Here the pressure is varied until the calculated lattice parameter c of Al3GaB2N6 (P3m1) lies within 0.0080 Å of 14.3269 Å. All runs use PBEsol in VASP. Runs are possible only at the following settings: 0, 2.5, 5 and 10 GPa.

The first run, at 2.5 GPa, gives 14.4367 Å.

It is known that pressure usually shortens the lattice parameters. With the value so far too high, the workflow continues on the side this indicates and calculates 10 GPa, which yields 14.3242 Å.

Since the result falls inside the tolerance, the search is complete after two runs.

If the results are interpolated, exactly 14.3269 Å corresponds to a setting of about 9.82 GPa.